At which share of Sn replaced by Si does the density of Ge5Sn3 (Amm2) reach 4.405 g/cm³, within 0.050 g/cm³? Calculations with PBE in the unnamed plane-wave code answer this. Values are available at 0, 33.3, 50, 83.3 and 100 %. Other settings have no entries.

First run: at 50 %, 4.772 g/cm³. This is above the target, and the direction is not yet known. The next run is at 100 % and gives 4.144 g/cm³. A straight line through the last two runs reaches the target at about 79 %. The nearest available setting is 83.3 %. It gives 4.375 g/cm³. The result is within the tolerance, so no further run is needed.

All runs from this search are listed below in the order they were made.

\begin{tabular}{lr}
\hline
share replaced (\%) & density (g/cm³) \\
\hline
50 & 4.772 \\
100 & 4.144 \\
83.3 & 4.375 \\
\hline
\end{tabular}